Tuning the density of YSc5N6 (Pmmm) by biaxial strain in the (001) plane

Task: find the biaxial strain in the (001) plane at which YSc5N6 (Pmmm) has a density of 4.778 g/cm³ (tolerance 0.010 g/cm³). Method: PBEsol, in Quantum ESPRESSO. Runs can be made only at -3, -2, -1 and 0 %.

At 0 %, the first run gives 4.713 g/cm³. Result so far: too low. Known relation: stretching a crystal usually lowers its density. Next setting accordingly: -2 %. Value: 4.856 g/cm³. A straight line through the last two runs reaches the target at about -0.9 %. The nearest available setting is -1 %, which gives 4.784 g/cm³. The result lies within the tolerance around the target 4.778 g/cm³. The search stops after three runs.